The goal is to find, among 9 point defects in crystals that contain nitrogen, a crystal with a substitution energy of 1.115 eV. A deviation of 0.200 eV is accepted. The substitution energy of each candidate is computed separately with r2SCAN+rVV10 in the unnamed plane-wave code. Earlier calculations give the change in volume per atom for every candidate. The following table lists them.

| candidate | crystal structure | defect | change in volume (%) |
|---|---|---|---|
| AlGa2In3N6 | Cm | Hg-doped, cell of 36 atoms | 2.2 |
| TiN | rock salt | Cr-doped, cell of 32 atoms | -0.4 |
| VMoN2 | P6_3/mmc | W-doped, cell of 32 atoms | 1.1 |
| Sc3InN4 | P4/mmm | O-doped, cell of 32 atoms | -0.2 |
| MoN | WC type | W-doped, cell of 36 atoms | 0.1 |
| Zr2NbMoN4 | Pmm2 | Ta-doped, cell of 32 atoms | -0.1 |
| Y2C3N6 | C2/m | Se-doped, cell of 33 atoms | 5.0 |
| Co3CuN | Pm-3m | B-doped, cell of 40 atoms | 0.8 |
| ZnSiN2 | Pna2_1 | Sb-doped, cell of 32 atoms | 4.0 |

Earlier results indicate a rule for point defects in crystals that contain nitrogen. Those with a larger change in volume per atom mostly show a higher substitution energy. The search relies on this rule.

First, O-doped Sc3InN4 is calculated. The result is -2.695 eV.

The result falls short of the target. So we choose Hg-doped AlGa2In3N6, whose change in volume per atom is larger at 2.2 %. Its result is 4.657 eV.

From a linear estimate through the last two points, the target lies at a change in volume per atom of about 1.0 %. W-doped VMoN2, at 1.1 %, comes closest and returns 1.637 eV.

A straight line through the last two results puts the target at a change in volume per atom of about 0.9 %. Of the crystals left, B-doped Co3CuN comes nearest with 0.8 %, and it gives 1.203 eV.

This matches the target of 1.115 eV within the tolerance. It is the crystal that was sought.